Here the task is to find, among 13 crystals of space group Pm, a crystal whose Debye temperature is 160.73 K, with a tolerance of 8.00 K. Each candidate is calculated separately with SevenNet-0, running SevenNet.

The table below lists the mean atomic mass of each candidate, which is already known.

| candidate | mean atomic mass (u) |
|---|---|
| Pt3IrSi3Ge | 116.8 |
| Ni3IrSi3Ge | 65.6 |
| Ni2Pt2SiGe3 | 94.2 |
| Co3IrSi3Ge | 65.7 |
| In6Sb2AsP3 | 91.7 |
| Si5Ge8Sn6C | 72.3 |
| Al3GaSbAs2P | 56.7 |
| Si2GeSnO8 | 31.3 |
| NiPd2PtSi4 | 72.4 |
| Pd3IrSi3Ge | 83.5 |
| Ni3PdGe4 | 71.6 |
| In4Sb2AsP | 101.1 |
| CoPdPt2Si4 | 83.5 |

Earlier results tell me that, for crystals of space group Pm, the Debye temperature mostly goes down when the mean atomic mass goes up. This guides which candidate I try next.

Starting with Pd3IrSi3Ge, I get 220.92 K. That is too high, so I turn to a crystal with a higher mean atomic mass: In6Sb2AsP3, at 91.7 u. It gives 188.14 K. Drawing a straight line through the two latest points, I expect the target at a mean atomic mass of about 98.6 u. I take In4Sb2AsP, at 101.1 u, the nearest one left, and obtain 158.67 K. This is close enough to the target of 160.73 K, so I stop here with this crystal after three runs.